# Finding the biaxial strain in the (0001) plane at which Al3Ni (R-3m) has a desired in-plane stress

Using VASP 6.6.1 with PBEsol, we searched for the biaxial strain in the (0001) plane that brought the in-plane stress of Al3Ni (R-3m) to -2.90 GPa, within a tolerance of 0.30 GPa. Only the settings -1.5, -0.75, +0.75 and +1.5 % were available for the calculations.

A first calculation was performed at +1.5 % and yielded 2.39 GPa. It is known that more stretching needs more tensile stress. As the current value was too high, +0.75 % was tried next and yielded 1.23 GPa.

Drawing a straight line through the last two points gave an estimate of about -1.92 %. The nearest available setting was -1.5 %, which gave -3.04 GPa. This value fell within the tolerance, so the search was concluded after three runs.